### Finding the strain along [111] under uniaxial stress that gives AlB3P4 (P-43m) a chosen minimum direct gap

Using HSE06 in VASP, we search for the strain along [111] under uniaxial stress at which the minimum direct gap of AlB3P4 (P-43m) equals 1.278 eV, give or take 0.020 eV. Note for reference: the atomic positions and cells were relaxed with LDA before these calculations were run. Since calculations could be done at 0, +1.5, +3 and +4.5 % only, the question must be answered among these values.

We begin at 0 % and obtain 1.622 eV.

Starting from the end of the range gave a value that was too high. That leaves settings on one side only. With +3 % the result is 1.404 eV.

Drawing a straight line through the last two results, we expect the target near +4.7 %. We therefore run at +4.5 %, the closest available setting, and obtain 1.285 eV.

That is close enough to 1.278 eV, and the search stops after three runs.